This search asks which of 9 films with (110) faces reaches a work function of 4.981 eV, within 0.050 eV. We use PBE in VASP and calculate one candidate at a time.

Before starting, it helps to look at the mean nearest-neighbour distance of the candidates, which earlier calculations have already provided.

```
candidate      crystal structure                    film  mean nearest-neighbour distance (Å)
YAlSi(110)                  Cmcm                  14.9 Å                                2.725
Ni3Se4(110)                 C2/m                   6.9 Å                                2.329
TaNb3(110)                 Fm-3m                   4.7 Å                                2.707
MgAg2(110)                  C2/m                  11.9 Å                                2.844
Sr2ZnAg3(110)                  –  8 Å, Zn at the surface                                2.922
MnAlInCu(110)               P4mm                   6.3 Å                                2.625
PdIr(110)                 P4/mmm                   3.9 Å                                2.583
SnTe(110)              rock salt                  11.3 Å                                3.087
InAuSn(110)                 I4mm                   7.0 Å                                2.902
```

To choose among the candidates, we relied on a trend seen in earlier results for films with (110) faces: a larger mean nearest-neighbour distance mostly goes with a smaller work function.

We begin the search with Sr2ZnAg3(110) and obtain a work function of 3.131 eV. The result is below the target. Following the rule of thumb, we turn to a smaller mean nearest-neighbour distance and try Ni3Se4(110) (2.329 Å), which gives 4.993 eV. This crystal is therefore the one we set out to find, with 4.981 eV as the target, and no further candidates needed checking.